## Search among sheets that contain molybdenum for a given ionisation energy

Goal: find one of 8 sheets that contain molybdenum with an ionisation energy of 5.650 eV, within 0.100 eV. Candidates are calculated one by one with HSE06@PBE in GPAW. Structure relaxation was done with r2SCAN prior to the calculations listed here.

The table lists the band gap of each candidate from earlier calculations.

<table>
<tr><th>candidate</th><th>band gap (eV)</th></tr>
<tr><td>W2MoTe2Se2S2</td><td>1.842</td></tr>
<tr><td>W2MoTe4Se2</td><td>1.552</td></tr>
<tr><td>CdMoTeO6</td><td>4.652</td></tr>
<tr><td>WMoSe2S2</td><td>2.112</td></tr>
<tr><td>Mo2TeSe2S</td><td>1.831</td></tr>
<tr><td>ZrMo2O8</td><td>5.093</td></tr>
<tr><td>W2MoSe2S4</td><td>2.116</td></tr>
<tr><td>WMo2Se6</td><td>1.916</td></tr>
</table>

For sheets that contain molybdenum, earlier results link the two properties. Those with a larger band gap mostly have a higher ionisation energy. The next candidate is chosen on this basis. The first candidate is CdMoTeO6. Its ionisation energy comes out as 8.875 eV. Above the target, so we move to a smaller band gap. W2MoSe2S4 has 2.116 eV and gives 5.704 eV. This is the one that was looked for. The search stops after two runs.